## Screening crystals of two elements for a desired minimum optical phonon frequency

This search covers 11 crystals of two elements. The target is a minimum optical phonon frequency of 764.99 cm⁻¹, within 9.00 cm⁻¹, calculated with r2SCAN+rVV10 in the unnamed code for one candidate at a time.

The table below lists the volume per atom for each candidate, taken from earlier calculations.

```
candidate	structure	volume per atom (Å³)
PbO	P4/nmm	19.83
CaCl2	fluorite	24.65
BP	Fmm2	16.75
MoB2	P6_3/mmc	9.09
PbS	P4/nmm	25.86
TaS2	CdI2 type	19.52
BN	Fmm2	8.92
NbTe2	R3m	27.12
BAs	Fmm2	18.95
ZrS2	CdI2 type	22.84
InSe	R3m	29.44
```

Within crystals of two elements, earlier data show that crystals with a larger volume per atom mostly have a lower minimum optical phonon frequency. This is used to direct the search. The first candidate is InSe, whose minimum optical phonon frequency comes out as 40.42 cm⁻¹. Since the result is too low, BN is chosen next for its smaller volume per atom of 8.92 Å³. The result is 766.70 cm⁻¹. With the target at 764.99 cm⁻¹, this result is close enough, and the search concludes with this crystal.